A chosen volume per atom for SrMg2N2 (P-3m1), reached by varying the biaxial strain in the (0001) plane

The aim is to find the biaxial strain in the (0001) plane at which SrMg2N2 (P-3m1) has a volume per atom of 14.1 Å³, to within 0.1 Å³. The runs use PBE in VASP. Calculations can be done at -3.6, -2.4, -1.2 and 0 % and at no other setting.

We start at 0 % and get 14.7 Å³. We are too high at the moment. Since stretching a crystal usually gives it more volume, −1.2 % is the sensible next step. It comes out at 14.4 Å³.

The linear estimate from the last two runs is about −2.4 %. The closest available setting is −2.4 %, and it gives 14.2 Å³. That matches 14.1 Å³ within the tolerance, so no more runs are needed.